Finding the strain along [1-100] under uniaxial stress at which SiGe (wurtzite) reaches a chosen uniaxial stress

The aim here is to find the strain along [1-100] under uniaxial stress at which the uniaxial stress of SiGe (wurtzite) reaches −1.058 GPa, within 0.200 GPa. This is done with calculations using GFN1-xTB in tblite 0.8.0. It should be kept in mind that runs are possible only at -2, -1, +1 and +2 %.

At +2 %, the first calculation gives 2.105 GPa.

The current result is too high. From physics it is known that more stretching needs more tensile stress. Following this, the next run used +1 % and gave 1.070 GPa.

Following a straight line through the last two points, the target should be reached at about −1.1 %. At −1 %, the closest setting available, the result is −1.098 GPa.

Since this lies within the tolerance, no further runs are needed.